Which of 10 crystals that contain silicon has a band gap of 3.0 eV, within 0.1 eV? The band gap is calculated for one candidate at a time with r2SCAN in VASP 6.6.1. Earlier calculations provide the formation energy for every candidate, as shown below.

```json
[
  {"candidate": "Si3Ge2 (Imm2)", "formation energy (eV/atom)": 0.0120},
  {"candidate": "SiGe (P1)", "formation energy (eV/atom)": 0.2042},
  {"candidate": "Ga2Si3Ge (F222)", "formation energy (eV/atom)": 0.3400},
  {"candidate": "TaSiGe (Cm)", "formation energy (eV/atom)": -0.2389},
  {"candidate": "ZnAl2SiN4 (Pm)", "formation energy (eV/atom)": -1.2730},
  {"candidate": "Si5Ge5Sn2 (Cm)", "formation energy (eV/atom)": 0.0943},
  {"candidate": "SrSiAs2 (I-42d)", "formation energy (eV/atom)": -0.7530},
  {"candidate": "TiTa2MoSi4 (Pmm2)", "formation energy (eV/atom)": -0.2884},
  {"candidate": "ZnSi2SnO6 (C2/c)", "formation energy (eV/atom)": -2.3782},
  {"candidate": "Si2N2O (Imm2)", "formation energy (eV/atom)": -1.8411}
]
```

Earlier results for crystals that contain silicon show that those with a higher formation energy mostly have a smaller band gap, which guides the choice of candidates.

Si2N2O is taken first and gives 5.4 eV. To lower the result, SrSiAs2, with a higher formation energy of -0.7530 eV/atom, is calculated next: 1.2 eV. From the last two results, a linear estimate gives a formation energy of about -1.2193 eV/atom. The closest candidate left is ZnAl2SiN4 (-1.2730 eV/atom), which gives 3.0 eV. This crystal meets the criterion, and the search concludes after three runs.